We go through 13 crystals of space group P3m1 that contain selenium one at a time, computing the longitudinal speed of sound with PET-OMat-S in UPET 0.3.1, until one lands within 0.1 km/s of 2.8 km/s. Earlier calculations supply the volume per atom of the candidates. They appear in the following table.

```
candidate	volume per atom (Å³)
ZnCdHgSe3	28.04
Mg3Cd3SeS5	25.21
Zn8Te3Se4S	25.39
Cd3Hg3Te5Se	35.55
Cd4Se3S	28.94
Mg3Hg3SeS5	25.58
Mg3Zn3SeS5	22.24
MnWSeS	15.83
Cd4Hg2Se5S	29.58
Cd2TeSe	33.06
Zn4Te2SeS	25.71
Hg6Te3Se2S	33.20
MgPb2Se2S	25.83
```

For crystals of space group P3m1 that contain selenium, earlier results link a larger volume per atom to a lower longitudinal speed of sound in most cases. That guides which candidate comes next. Starting candidate Mg3Zn3SeS5. Result: 5.3 km/s. We need a lower value and turn to Cd3Hg3Te5Se, with a larger volume per atom of 35.55 Å³. It returns 2.8 km/s. The result meets the target of 2.8 km/s, so this crystal is the answer.